The search concerns Ti2S3O (Amm2) and asks which strain along [010] under uniaxial stress brings its uniaxial stress to 2.9 GPa, within 0.3 GPa. The answer is obtained from PET-OMat-S calculations in UPET 0.3.1. Calculations are available only at -1.6, -0.8, +0.8 and +1.6 %.

The first run, at −0.8 %, gives −1.5 GPa.

The value obtained so far is too low. Since more stretching needs more tensile stress, the next setting is +1.6 %, which gives 2.9 GPa. With this result inside the tolerance, the search is complete after two runs.